# Searching among crystals of space group P-6m2 that contain nitrogen for a crystal with a chosen bulk modulus

Target for this search: a bulk modulus of 355.65 GPa, within 7.00 GPa, among 8 crystals of space group P-6m2 that contain nitrogen. Candidates are calculated in turn with PBE in CP2K.

Listed here is mean nearest-neighbour distance for the candidates, as found in earlier calculations.

<table>
<tr><th>candidate</th><th>mean nearest-neighbour distance (Å)</th></tr>
<tr><td>Ti2BrN</td><td>2.33</td></tr>
<tr><td>TaNbN2</td><td>2.23</td></tr>
<tr><td>HfNbN2</td><td>2.24</td></tr>
<tr><td>W2MoN3</td><td>2.16</td></tr>
<tr><td>NbMoN2</td><td>2.20</td></tr>
<tr><td>WN2</td><td>1.65</td></tr>
<tr><td>ZrHfN2</td><td>2.28</td></tr>
<tr><td>ZnSiN2</td><td>1.94</td></tr>
</table>

For crystals of space group P-6m2 that contain nitrogen, earlier results indicate that bulk modulus mostly falls where mean nearest-neighbour distance is larger. The search uses this to pick candidates. Starting with ZrHfN2, the calculation gives 253.35 GPa. Too low. Next is ZnSiN2, whose mean nearest-neighbour distance of 1.94 Å is smaller, with a result of 178.89 GPa. This moved away from the target. Clearly mean nearest-neighbour distance is not the only factor, as ZnSiN2 shows, and the search continues. Since the result is too low, WN2 is chosen next for its smaller mean nearest-neighbour distance of 1.65 Å, and it gives 352.29 GPa. The search is complete after three runs, since this crystal meets the target.